For AlB2PN2 (P-6m2), we vary the pressure and calculate the volume per atom with PBE+D3(BJ) in GPAW until it meets 11.87 Å³, within 0.05 Å³. We can run calculations only at 0, 1, 2 and 3 GPa.

A first run at 2 GPa returns 12.13 Å³.

Because pressure lowers the volume per atom, a result that is too high points to 3 GPa as the next setting. That run gives 11.88 Å³. With the result inside the tolerance around the target of 11.87 Å³, the search finishes after two runs.